Target: a density of states near the Fermi level of 0.30 states/eV per atom within 0.03 states/eV per atom, among 9 crystals of space group Cmmm. Each candidate is calculated in turn with PBE+D3(BJ) in GPAW.

Already known mean atomic mass per candidate:

```
candidate     mean atomic mass (u)
OsI2Br2                      120.8
Co3Ni2Si3Ge2                  52.4
NbSbH8                        22.3
Ni2Pt3Si3Ge2                  93.2
Ni2Ru3Si3Ge2                  65.0
AlCuH4                        15.8
VSbCl8                        45.6
GaAuBr4                       97.7
OsI2Cl2                      103.0
```

For crystals of space group Cmmm, earlier results link a higher mean atomic mass mostly to a higher density of states near the Fermi level. The choice of candidates follows this.

1. Co3Ni2Si3Ge2 first. Its density of states near the Fermi level comes out as 0.55 states/eV per atom.
2. The result is too high, which points to a lower mean atomic mass. The next candidate is therefore NbSbH8, with a mean atomic mass of 22.3 u, and it gives 0.29 states/eV per atom.

Close enough to 0.30 states/eV per atom, so this is the crystal sought.